We seek the thickness of a film with (001) faces at which CaSO4 (Cmcm) attains a minimum direct gap of 6.17 eV to within 0.04 eV, determining it through r2SCAN+D3(BJ) calculations in VASP. The geometries entering these calculations stem from an earlier relaxation with r2SCAN. Calculations are available only at 3.5, 7, 10.5 and 14 Å, so the answer has to be drawn from these settings.

The opening run is made at 7 Å and returns 6.88 eV. Being too high, the value calls for a second run to find the direction, and at 3.5 Å this yields 6.18 eV. This lies within the tolerance, and the search ended there.